Search over biaxial strain in the (001) plane for a chosen volume per atom of Ge2BiSbTe5 (Cm)

Target: a volume per atom of 30.60 Å³ for Ge2BiSbTe5 (Cm), within 0.06 Å³. Calculations with PBEsol in CP2K 2026.2 search over biaxial strain in the (001) plane. Only the settings -2.25, -1.5, -0.75 and 0 % are available for runs.

Run one: 0 %, with 31.66 Å³. It is known that stretching a crystal usually gives it more volume. With the current value too high, the next setting is −0.75 %, giving 31.29 Å³. On a straight line through the last two points, the target lies at about −2.15 %. A run at the nearest setting, −2.25 %, gives 30.56 Å³. This is within tolerance of the target, 30.60 Å³, and the search ends after three runs.